Biaxial strain in the (100) plane as a control of the strain normal to the plane in TiRuO4 (Cmmm)

At which biaxial strain in the (100) plane does the strain normal to the plane of TiRuO4 (Cmmm) come to 0.504 %, within 0.100 %? We answer this with PET-OMat-S calculations in UPET 0.3.1. Calculations are available only at -3, -1.5, +1.5 and +3 %.

We begin at +1.5 %, which gives −0.523 %.

The value so far is too low. Since a crystal that is stretched in a plane usually gets thinner across it, the next run used −3 %, which gave 1.108 %.

A straight line through the two most recent points meets the target near −1.3 %. The run at −1.5 %, the nearest possible setting, yields 0.514 %.

The result meets the target of 0.504 % within the tolerance, ending the search after three runs.